This section seeks the biaxial strain in the (0001) plane that brings the density of Mg2ScSe3F (P-6m2) to 4.675 g/cm³ within 0.020 g/cm³, using a series of PBEsol calculations in VASP 6.6.1. The set of settings at which calculations were possible is limited to -3, -1.5, 0, +1.5 and +3 %.

A first run is made at 0 %, giving 4.583 g/cm³. The value obtained so far is too low. Since stretching a crystal usually lowers its density, the next run uses −1.5 %, which gives 4.681 g/cm³. This value meets the target of 4.675 g/cm³ within the tolerance, so no further runs are required. The runs, when interpolated, suggest that the value would equal 4.675 g/cm³ exactly at about −1.41 %.